Calculations with PET-MAD-S 1.6+D3(BJ) in UPET are used to locate the strain along [001] under uniaxial stress at which W4Se3S5 (Cm) has a transverse strain of -0.087 %, within 0.020 %. Calculations are available only at -1, -0.5, +0.5 and +1 %.

The search starts at -1 %, where the result is 0.206 %.
So far the value is too high. It is known that a crystal that is stretched in one direction usually shrinks across it. The next run accordingly used -0.5 % and obtained 0.104 %.
A straight line through the previous two results crosses the target at about +0.44 %. Taking the nearest available setting, +0.5 %, yields -0.085 %.
This meets the target -0.087 % within the tolerance, and no further run is needed.

The table that follows gives each run from the preceding description in chronological order.

```
strain (%),transverse strain (%)
-1,0.206
-0.5,0.104
0.5,-0.085
```